For 11 crystals that contain antimony, the aim was to find one with a volume per atom of 27.9 Å³, within 0.9 Å³. The volume per atom was obtained one candidate at a time, with PBE in the unnamed code. The following table lists the mean atomic mass of each candidate, as already known:

| candidate | structure | mean atomic mass (u) |
|---|---|---|
| SrHfSb2 | P6/mmm | 127.4 |
| Zn2Sb3O2 | P4/mmm | 75.4 |
| In4BiSb3 | Amm2 | 129.2 |
| Sn2Sb | P4/nmm | 119.7 |
| SbSe5 | P4mm | 86.1 |
| GaB3Sb4 | P3m1 | 73.6 |
| GaSb | rock salt | 95.7 |
| MnSb | CsCl type | 88.3 |
| SbSeBr3 | P-6m2 | 88.1 |
| GaSbTe4 | P4/mmm | 117.0 |
| CuSb | P4/mmm | 92.7 |

Earlier results for crystals that contain antimony show that those with a higher mean atomic mass mostly have a larger volume per atom, and this was used to guide the choice of candidates.

1. For CuSb, the first candidate, the volume per atom came out as 19.5 Å³.
2. To bring the result up, GaSb was taken next, as its mean atomic mass of 95.7 u is higher. It gave 24.4 Å³.
3. Too low a result was obtained, and the next candidate, GaSbTe4, was picked for its higher mean atomic mass of 117.0 u. Its result is 62.5 Å³.

Based on the runs so far and the rule that guided them, a mean atomic mass between 95.7 u and 117.0 u would be required. None of the remaining candidates lies in that interval, so the search has been ended. GaSb came closest, at 24.4 Å³.